Picking one of the crystals of the Cu3Au type by its density

We look for a crystal with a density of 4.501 g/cm³, within 0.500 g/cm³. There are 12 crystals of the Cu3Au type to choose from. Each candidate is calculated on its own, with PBE in CP2K 2026.2.

The mean atomic mass of each candidate is already known. It is listed below.

```json
[
  {"candidate": "ScPd3", "mean atomic mass (u)": 91.05},
  {"candidate": "ScIn3", "mean atomic mass (u)": 97.35},
  {"candidate": "Ta3Rh", "mean atomic mass (u)": 161.44},
  {"candidate": "Cd3Pd", "mean atomic mass (u)": 110.91},
  {"candidate": "Al3Ag", "mean atomic mass (u)": 47.20},
  {"candidate": "Ti3Pd", "mean atomic mass (u)": 62.51},
  {"candidate": "Ta3Ni", "mean atomic mass (u)": 150.39},
  {"candidate": "SrPb3", "mean atomic mass (u)": 177.30},
  {"candidate": "PdPt3", "mean atomic mass (u)": 172.91},
  {"candidate": "AgMo3", "mean atomic mass (u)": 98.93},
  {"candidate": "Al3Ni", "mean atomic mass (u)": 34.91},
  {"candidate": "NiAu3", "mean atomic mass (u)": 162.40}
]
```

For crystals of the Cu3Au type, earlier results show that a higher mean atomic mass mostly goes with a higher density. We use this to pick the next candidate. We start with SrPb3. Its density comes out as 8.867 g/cm³. The result is too high, so we go to a lower mean atomic mass. The next candidate is Cd3Pd (mean atomic mass 110.91 u). We get 9.489 g/cm³. The result for Cd3Pd moved away from the target. This goes against the rule of thumb. So the mean atomic mass is not all that counts. We continue the search. To bring the value down, we pick a crystal whose mean atomic mass is lower: Ti3Pd, at 62.51 u. The result is 6.287 g/cm³. A straight line through the last two results puts the target at a mean atomic mass of about 35.51 u. Of the crystals left, Al3Ni comes nearest, with 34.91 u. It gives 4.093 g/cm³. So this crystal is the one we wanted. We stop.